For Ti3CoPd2Ge3 (Amm2), the question is at which biaxial strain in the (001) plane the volume per atom reaches 14.808 Å³, within 0.010 Å³. Calculations with r2SCAN in VASP 6.6.1 answer it one run at a time. Only the following settings can be computed: -0.5, 0, +0.5 and +1 %.

Starting at 0 %, the calculation returns 14.876 Å³. With the current result too high, physics offers a clear hint: stretching a crystal usually gives it more volume. Following that hint, the search moves to −0.5 %, which gives 14.802 Å³. With 14.802 Å³ at −0.5 %, the 14.808 Å³ target is met after two runs. Interpolated between the runs, the point of exactly 14.808 Å³ lies near −0.459 %.